The target is a pressure of 6.8 GPa for HgS (zinc blende), within 0.1 GPa. The setting to vary is the volume per atom. Each run uses RPBE in VASP. We can run the calculation at 25.047, 25.128, 26.926, 27.487 and 28.048 Å³ only.

The calculation at 25.128 Å³ comes first. It gives 6.5 GPa.
The current value is too low. Physics tells us that a smaller volume means a higher pressure. This points to 25.047 Å³, which gives 6.8 GPa.
The value lies within the tolerance, so we stop.